The task is to pick out, from 17 films that contain indium, a crystal whose surface energy is 1.41 J/m² within 0.04 J/m². Each candidate is calculated in turn with SevenNet-0+D3(BJ), using SevenNet.

Here is the mean nearest-neighbour distance of each candidate, as known from earlier calculations:

| candidate | crystal structure | film | mean nearest-neighbour distance (Å) |
|---|---|---|---|
| In2O3(0001) | R-3c | 19.3 Å | 2.12 |
| InCuO2(11-20) | P6_3/mmc | 6.6 Å | 1.90 |
| InP(110) | zinc blende | 6.3 Å | 2.53 |
| AlIn2SbAs2(010) | Imm2 | 4.3 Å | 2.58 |
| Ba3In2O6(101) | I4/mmm | 8.2 Å | 2.27 |
| Sc3AlIn2N6(100) | C2/m | 13.5 Å | 2.15 |
| GaIn4P5(11-20) | R3m | 6.2 Å | 2.48 |
| AlGaIn2O6(11-20) | R-3 | 5.3 Å | 1.92 |
| Al2InAs2P(010) | Cm | 4.1 Å | 2.40 |
| LiInF4(010) | Pbcn | 17.6 Å | 1.99 |
| GaInO3(0001) | R-3 | 4.7 Å | 2.01 |
| GaIn4Sb3As2(010) | Cm | 6.7 Å | 2.65 |
| Sc3InN4(100) | I4/mmm | 4.5 Å | 2.14 |
| InAlN2(110) | I-42d | 5.0 Å | 1.89 |
| Ga2InAs3(010) | Imm2 | 6.1 Å | 2.47 |
| CaIn2P2(11-20) | P6_3/mmc | 8.0 Å | 2.61 |
| Al2Ga2InP5(100) | Imm2 | 7.8 Å | 2.35 |

The choice was guided by earlier results for films that contain indium, where those with a larger mean nearest-neighbour distance mostly had a lower surface energy.

The first calculation, for GaIn4Sb3As2(010), gave 0.54 J/m². That is too low, so the next candidate has a smaller mean nearest-neighbour distance: GaInO3(0001), with 2.01 Å. It gave 1.41 J/m². Since that is close enough to 1.41 J/m², this crystal is the one the search was meant to find, and the search ends after two runs.